PBEsol calculations in VASP, one candidate at a time, seek a defect formation energy of 6.1 eV (within 0.2 eV) among 9 rhenium vacancies. The maximum shift of a host atom of each candidate is known from earlier calculations:

| candidate | crystal structure | defect | max. shift of a host atom (Å) |
|---|---|---|---|
| NbReSi | P-62m | Re vacancy, cell of 26 atoms | 0.37 |
| ReMoTe2S2 | Imm2 | Re vacancy, cell of 23 atoms | 0.19 |
| ReSeS | F-43m | Re vacancy, cell of 23 atoms | 0.26 |
| Re3As2S3 | P-62m | Re vacancy, cell of 23 atoms | 0.11 |
| Ti2ReB2 | P4/mbm | Re vacancy, cell of 29 atoms | 0.10 |
| ReWO6 | P4/mmm | Re vacancy, cell of 31 atoms | 0.22 |
| IrRe3 | I4/mmm | Re vacancy (site 2 of 2), cell of 31 atoms | 0.06 |
| Re | hcp | Re vacancy, cell of 35 atoms | 0.04 |
| VReB4 | P-6m2 | Re vacancy, cell of 23 atoms | 0.03 |

The choice is guided by earlier results for rhenium vacancies: where the maximum shift of a host atom is larger, the defect formation energy is mostly lower.

For the Re vacancy in NbReSi, the first candidate, the defect formation energy is 0.9 eV. This is too low, so a crystal with a smaller maximum shift of a host atom comes next: the Re vacancy in ReWO6, with 0.22 Å. It gives 13.2 eV. This is too high, so a crystal with a larger maximum shift of a host atom comes next: the Re vacancy in ReSeS, with 0.26 Å. It gives 3.1 eV. Search ended without a match after three runs. From the results and the search rule, the wanted crystal should have a maximum shift of a host atom between 0.22 Å and 0.26 Å, but no untried candidate falls in that range. Closest result: the Re vacancy in ReSeS, at 3.1 eV.